**Screening crystals with the zinc-blende structure for a specified volume per atom**

Candidates: 11 crystals with the zinc-blende structure. Target: a volume per atom of 17.5 Å³, within 0.7 Å³. Method r2SCAN, code GPAW 26.7.0, one candidate per run.

Known values of mean atomic mass for the candidates:

```
candidate,mean atomic mass (u)
BP,20.9
BeTe,68.3
PdTe,117.0
TaN,97.5
CdSe,95.7
BeS,20.5
TlSe,141.7
TiSb,84.8
ZrC,51.6
NiAs,66.8
NbGe,82.8
```

Earlier results for crystals with the zinc-blende structure show that those with a higher mean atomic mass mostly have a larger volume per atom. This guides the choice.

The search starts with TlSe, which gives 36.7 Å³.

The value is above the target, so ZrC comes next. Its mean atomic mass, 51.6 u, is lower, and its result is 16.4 Å³.

A linear estimate from the last two results gives a mean atomic mass of about 56.5 u. The closest remaining candidate is NiAs (66.8 u), which yields 18.0 Å³.

It matches the target of 17.5 Å³. Search complete after three runs.